### Electron affinity of MgSiO3 (C2/m) as a function of thickness of a film with (100) faces

The question considered here is at which thickness of a film with (100) faces the electron affinity of MgSiO3 (C2/m) reaches 3.422 eV, to within 0.009 eV. It is answered by calculations with PBE in Quantum ESPRESSO. Only the settings 5.2, 10.4, 15.6 and 20.8 Å are accessible to calculation.

The initial run is made at 5.2 Å. It gives 3.521 eV.

The search began at a setting at the edge of the range, where the value proved too high. This leaves settings on a single side, of which 15.6 Å comes next. Its result is 3.361 eV.

With the target between the values found at 5.2 Å and 15.6 Å, the search continues at 10.4 Å, which gives 3.418 eV.

The result is thus close enough to the target, and the search is complete after three runs.